Problem: which of 11 crystals that contain zirconium has a band gap of 0.78 eV, within 0.10 eV? We calculate the band gap one candidate at a time, with LDA in CP2K 2026.2.

We already have the mean atomic mass for each crystal. It is shown in the table.

```
candidate,structure,mean atomic mass (u)
Zr2Pb3Se7,I4/mmm,113
ZrO2,fluorite,41
ZrCo6Si3Ge3,P-6m2,57
ZrS2,Pca2_1,52
ZrSnSe4,I-4,88
Zr5C2O3,R-3m,53
ZrTi2GeO8,P2,32
ZrSe2,P4_2/nmc,83
ZrTiSn2O6,I4mm,47
ZrTe,WC type,109
ZrCdCu2Te4,Aem2,105
```

For crystals that contain zirconium, earlier results link the mean atomic mass to the band gap. A higher mean atomic mass mostly comes with a smaller band gap. The search follows this trend. A first calculation for ZrTiSn2O6 yields a band gap of 1.39 eV. This is too high. So we choose a crystal with a higher mean atomic mass: ZrCo6Si3Ge3, with 57 u. It gives 0.00 eV. A straight line through the last two results puts the target at a mean atomic mass of about 51 u. Of the remaining crystals, ZrS2 comes nearest, with 52 u. It gives 0.76 eV. This is within the tolerance. So this crystal is the one we were looking for.